**Search among crystals of space group P-3m1 for a set effective electron mass**

Search among 12 crystals of space group P-3m1 for an effective electron mass of 0.093 mₑ, tolerance 0.020 mₑ. Method: LDA (VWN) in FLEUR, one candidate per run. Geometry relaxation was done with a different method, rev-vdW-DF2, before these calculations.

Minimum direct gap for each candidate, known from earlier calculations:

\begin{tabular}{lr}
\hline
candidate & minimum direct gap (eV) \\
\hline
Ca2Bi2Se5 & 0.699 \\
Lu2Ge2O5 & 0.832 \\
ZnCdSe2 & 0.780 \\
WMoO4 & 1.212 \\
Sc2Ge2Se5 & 0.721 \\
Sc4GeTe7 & 0.958 \\
Sc2Ge2Te5 & 0.800 \\
Sr2Bi2Se5 & 0.526 \\
Sc2Ge2S5 & 0.863 \\
Ba2Bi2Se5 & 0.412 \\
HfSnS4 & 1.454 \\
GeBi4Te7 & 0.356 \\
\hline
\end{tabular}

In earlier results for crystals of space group P-3m1, minimum direct gap and effective electron mass mostly rise together. A larger minimum direct gap points to a larger effective electron mass. The next candidate is picked on that basis. The first run is on Sc4GeTe7. It gives 0.596 mₑ. Too high. We choose GeBi4Te7, with a smaller minimum direct gap of 0.356 eV. It gives 0.105 mₑ. That matches the target of 0.093 mₑ. This is the crystal sought.